The task is to find the biaxial strain in the (11-20) plane at which WN (WC type) has a mean nearest-neighbour distance of 2.1563 Å, to within 0.0010 Å. The calculations use PBEsol in Quantum ESPRESSO 7.5. Only the following settings are available for runs: -1.5, -1, -0.5 and 0 %.

Starting at 0 %, we find 2.1830 Å.

Because stretching a crystal usually moves its atoms apart, a result that is too high points toward −1 %. Running at −1 %, we obtain 2.1654 Å.

Drawing a straight line through the last two results, we expect the target near −1.52 %. We run at −1.5 %, the closest setting available, and obtain 2.1569 Å.

We have reached the target of 2.1563 Å within the tolerance, which ends the search.